The task is to find the biaxial strain in the (100) plane at which CsNbWO6 (Imma) has a density of 5.69 g/cm³, within 0.02 g/cm³, using r2SCAN in the unnamed plane-wave code. Calculations are available only at 0, +1.5, +3 and +4.5 %.

The search starts at 0 %, which gives 5.97 g/cm³. So far the result is too high, and stretching a crystal usually lowers its density. The search therefore continues with +1.5 %, giving 5.84 g/cm³. The last two runs, joined by a straight line, point to about +3.2 %. At +3 %, the nearest available setting, the value is 5.70 g/cm³. This meets the target of 5.69 g/cm³ within the tolerance after three runs.